## Finding the pressure that gives Nb2WMo (Pmm2) a desired lattice parameter a

At which pressure does the lattice parameter a of Nb2WMo (Pmm2) come to 3.21 Å, within a tolerance of 0.01 Å? To answer this, a series of PBE calculations was run in VASP. Calculations are available only at 0, 4, 8, 12 and 16 GPa, so the answer can be given only in terms of these settings.

The first setting tried is 0 GPa, which gives 3.23 Å.

The present value is too high. Given that pressure usually shortens the lattice parameters, the appropriate step is towards 4 GPa, and the run at that setting returned 3.21 Å.

Since this agrees with the target of 3.21 Å within the tolerance, no further runs are needed.